Searching crystals that contain selenium for a target density

Among 10 crystals that contain selenium, we look for a density of 5.28 g/cm³, give or take 0.20 g/cm³. The candidates are calculated one after another using rVV10 in the unnamed plane-wave code.

Here are the candidates together with their known mean atomic mass.

| candidate | mean atomic mass (u) |
|---|---|
| W2Te3Se (P-6m2) | 138.24 |
| CdPSe3 (R-3) | 76.06 |
| ReW3Te4Se4 (P3m1) | 130.33 |
| AlInTe2Se (R3m) | 95.19 |
| BiSbTeSe2 (Cm) | 123.26 |
| GeBiSbSe4 (R3m) | 102.75 |
| Sc2TeSe2 (R-3m) | 75.09 |
| HgSnTeSe (R3m) | 131.47 |
| Pt2Re2Te7Se (P3m1) | 144.56 |
| CdGeSe3 (R3m) | 84.39 |

Earlier results for crystals that contain selenium show that those with a higher mean atomic mass mostly have a higher density. We use this to guide the choice. For Sc2TeSe2, the first candidate, we obtain 4.63 g/cm³. Too low. We move to CdGeSe3, whose mean atomic mass is higher at 84.39 u, and get 5.91 g/cm³. Drawing a straight line through the two latest results suggests a mean atomic mass of about 79.81 u. The closest remaining candidate is CdPSe3 (76.06 u), which gives 4.96 g/cm³. After three runs, the search ends without a match. Judging by the results so far and the rule that guided the search, the crystal we want should have a mean atomic mass between 76.06 u and 84.39 u, but none of the untried candidates falls in that range. The closest result came from CdPSe3, at 4.96 g/cm³.